Among 11 crystals that contain molybdenum, we look for a density of 4.85 g/cm³, within 0.10 g/cm³. One candidate at a time, r2SCAN+D3(BJ) calculations in VASP give the density.

The following table gives the mean atomic mass, known in advance, for each candidate.

```
candidate,structure,mean atomic mass (u)
TaMo3TeS7,Cm,68.4
Mo2Se3S,P2/m,76.8
Mo2SeS3,Imm2,61.2
W3MoTe2Se2S4,Pm,99.1
Mo2TeSeS2,P3m1,77.1
NbMoSe2S2,P-6m2,68.5
NbMoSe2S2,Pm,68.5
TaMoS4,C2/m,67.5
Nb2Mo2SeS7,P3m1,56.8
Mo3SnS8,P-6m2,55.3
W3MoTe2Se3S3,Pm,103.0
```

The choice of candidates follows earlier results for crystals that contain molybdenum, in which those with a higher mean atomic mass mostly show a higher density.

Our first calculation, for Mo2TeSeS2, yields 6.33 g/cm³.

Too high, so we pick Nb2Mo2SeS7, with a lower mean atomic mass of 56.8 u, and get 4.98 g/cm³.

We need a lower result, so we take Mo3SnS8, with a lower mean atomic mass of 55.3 u. The calculation gives 4.84 g/cm³.

That makes this crystal the one we want, and we stop here.